In this example we search 8 crystals that contain scandium for one with a band gap of 0.62 eV, within 0.10 eV. Each candidate's band gap is calculated in turn with PBE in the unnamed code.

From earlier calculations we already know the mean nearest-neighbour distance of each candidate:

\begin{tabular}{lrr}
\hline
candidate & structure & mean nearest-neighbour distance (Å) \\
\hline
NaScInHg & P4/nmm & 3.0834 \\
ScAl2InN4 & Pm & 1.9571 \\
La2YScO6 & Pm & 2.1546 \\
ScS & rock salt & 2.6084 \\
LaScAl2O6 & P2\_1/c & 1.8757 \\
ScN & rock salt & 2.2556 \\
YSc5In2N8 & R3m & 2.2887 \\
YScGaN3 & Imm2 & 2.2123 \\
\hline
\end{tabular}

We can use earlier results for crystals that contain scandium here: those with a larger mean nearest-neighbour distance mostly have a smaller band gap, so this guides the choice.

First, LaScAl2O6: the calculation gives 3.83 eV. Since the value is too high, we look for a larger mean nearest-neighbour distance. ScS has 2.6084 Å, and its result is 0.00 eV. Since the value is too low, we look for a smaller mean nearest-neighbour distance. YSc5In2N8 has 2.2887 Å, and its result is 0.67 eV. That falls within the tolerance, so the search among the crystals is complete.